## Matching a required defect formation energy among oxygen vacancies

Among 13 oxygen vacancies, which one reaches a defect formation energy of 6.42 eV within 0.10 eV? PBEsol calculations in VASP test one candidate at a time.

The following table lists the maximum shift of a host atom for every candidate, taken from earlier calculations.

\begin{tabular}{lrrr}
\hline
candidate & crystal structure & defect & max. shift of a host atom (Å) \\
\hline
Ti3Zn2O8 & R-3m & O vacancy (4-fold site), cell of 25 atoms & 0.4 \\
AlGaO3 & Cm & O vacancy (site 4 of 6), cell of 29 atoms & 0.1 \\
SiGeN2O & Cm & O vacancy (next to 2 Si), cell of 29 atoms & 0.2 \\
ZrHfTi2O8 & Pm & O vacancy (site 1 of 8), cell of 23 atoms & 0.1 \\
AlGaIn2O6 & R3 & O vacancy (site 2 of 2), cell of 39 atoms & 0.4 \\
ScBiSO2 & P-6m2 & O vacancy (4-fold site), cell of 29 atoms & 0.1 \\
ZnGaTlO4 & R3m & O vacancy (next to 1 Zn), cell of 27 atoms & 0.7 \\
BaTiB2O6 & R-3 & O vacancy, cell of 29 atoms & 0.4 \\
CsP2H5O8 & P-1 & O vacancy (site 7 of 8), cell of 31 atoms & 1.1 \\
Mg5ZnO6 & Cmmm & O vacancy (site 2 of 4), cell of 23 atoms & 0.0 \\
MgSiO3 & C2/m & O vacancy (next to 3 Si), cell of 29 atoms & 0.1 \\
HfTiO4 & P2\_1 & O vacancy (site 4 of 4), cell of 23 atoms & 0.1 \\
Al2Ga2SiO8 & C2/m & O vacancy (next to 2 Al and 1 Si), cell of 25 atoms & 0.1 \\
\hline
\end{tabular}

Earlier results for oxygen vacancies show that those with a larger maximum shift of a host atom mostly have a lower defect formation energy. This guides the choice among the candidates. The search starts with the O vacancy in BaTiB2O6, which gives 5.98 eV. Too low, so the search moves to a smaller maximum shift of a host atom. The choice is the O vacancy in SiGeN2O, with 0.2 Å, which gives 5.71 eV. This goes against the rule of thumb: the value for the O vacancy in SiGeN2O lies further from the target. Other factors besides the maximum shift of a host atom play a part. To raise the result, a crystal with a smaller maximum shift of a host atom is taken: the O vacancy in Mg5ZnO6 (0.0 Å). Its result is 6.88 eV. Since the value lies above the target, the O vacancy in AlGaO3 is chosen next for its larger maximum shift of a host atom of 0.1 Å. It yields 6.44 eV. The result lies within the tolerance, so this crystal is the one sought. The search took four runs.